Searching crystals that contain selenium for a chosen Debye temperature

This page tracks a search among 9 crystals that contain selenium. The goal is a Debye temperature of 116 K, give or take 7 K. Candidates are calculated one by one with PET-OMat-S in UPET 0.3.1. Each candidate comes with a known mean atomic mass, shown here.

```
candidate    structure  mean atomic mass (u)
Cd4Hg2Se5S        P3m1                 106.5
ZnCd4Te4Se         R3m                 110.4
ZnCuAgSnSe4         P1                  83.9
Sn3SeS2          P-3m1                  83.2
Ca3SeC           Pm-3m                  42.2
SnSe2            I-42d                  92.2
Zn2AlCuSe4       I-42m                  67.1
Sn2Bi2Se5           Cm                 116.7
ZnHg2Se3            C2                 117.2
```

For crystals that contain selenium, earlier results link mean atomic mass and Debye temperature. As the mean atomic mass rises, the Debye temperature usually falls. The choice follows that link. First up is ZnCd4Te4Se, with a Debye temperature of 168 K. Too high. We move to a higher mean atomic mass and try ZnHg2Se3 (117.2 u). The result is 120 K. This crystal meets the target of 116 K within the tolerance. We stop here, after two runs.